## Dependence of the mean nearest-neighbour distance of Nb3SnSe2S6 (single layer) on biaxial strain in its plane

The aim is to find the biaxial strain in its plane at which the mean nearest-neighbour distance of Nb3SnSe2S6 (single layer) reaches 2.56 Å, within 0.01 Å. This is determined by calculations with PBE in CP2K 2026.2. Results may be obtained at 0, +1.5, +3 and +6 %, but not at intermediate or other settings.

A first calculation at +3 % gives a value of 2.54 Å. At this stage the result was too low. It is known that stretching a crystal usually moves its atoms apart. Accordingly, the search moved to +6 %, where the calculated value was 2.56 Å. This result lies within the tolerance, and the search ended.